Tuning TiWO4 (I-4m2) to a set mean nearest-neighbour distance through the biaxial strain in the (001) plane

Target: a mean nearest-neighbour distance of 1.908 Å for TiWO4 (I-4m2), within 0.002 Å. The biaxial strain in the (001) plane is varied. Runs use PBEsol in GPAW. Runs are available only at -2.25, -1.5, -0.75 and 0 %.

First run: 0 %, giving 1.951 Å.

So far the value is too high. The search moves to -1.5 % because stretching a crystal usually moves its atoms apart. Result: 1.922 Å.

The last two runs, joined by a straight line, point to about -2.22 %. The closest available setting is -2.25 %, which gives 1.907 Å.

That is close enough to 1.908 Å. Search done after three runs.

The table below gives every run described above, in order.

<table>
<tr><th>strain (%)</th><th>mean nearest-neighbour distance (Å)</th></tr>
<tr><td>0</td><td>1.951</td></tr>
<tr><td>-1.5</td><td>1.922</td></tr>
<tr><td>-2.25</td><td>1.907</td></tr>
</table>